Finding the pressure that gives GaNi2Cu2Ag3 (Pmmm) the wanted change in volume per atom

Here we search for the pressure that gives GaNi2Cu2Ag3 (Pmmm) a change in volume per atom of -7.6 %, within 0.3 %. Each run is a calculation with PET-MAD-S 1.6 in UPET 0.3.1. For this question, the runs are limited to 3, 6, 9 and 12 GPa. Other settings cannot be computed here.

For a start, we try 9 GPa, which gives -6.0 %. This value is above the target. With only one run, we cannot yet tell which direction helps, so we try 12 GPa next and get -7.5 %. This result is within the tolerance, and we are done after two runs.